Using VASP with PBEsol, we calculate the formation energy of 8 crystals that contain selenium, one at a time, looking for a value of -0.39 eV/atom within 0.01 eV/atom.

We already know the mean atomic mass of all the candidates. The values are listed below.

```
candidate      structure  mean atomic mass (u)
GaAgHg2Se3S           Cm                 106.0
ZnCdHg4Te3Se3         Cm                 133.3
MnCdSe2              R3m                  81.3
Mg5Se2S3             R3m                  37.6
Cd4TeSe3            P3m1                 101.8
MgHfIn2Se4         P-3m1                  93.5
Cd2Hg2TeSe3           Pm                 123.8
Zn4Cd4Te7Se         P3m1                 105.2
```

In earlier results for crystals that contain selenium, crystals with a higher mean atomic mass have usually had a higher formation energy. The search makes use of this trend. The first candidate is Cd4TeSe3, whose formation energy comes out at -0.50 eV/atom. To bring the value up, we pick a crystal with a higher mean atomic mass: GaAgHg2Se3S, at 106.0 u. This gives -0.31 eV/atom. This is too high, so the next candidate should have a lower mean atomic mass: Zn4Cd4Te7Se, with 105.2 u. It gives -0.39 eV/atom. That matches the target of -0.39 eV/atom within the tolerance, and the search is complete after three runs.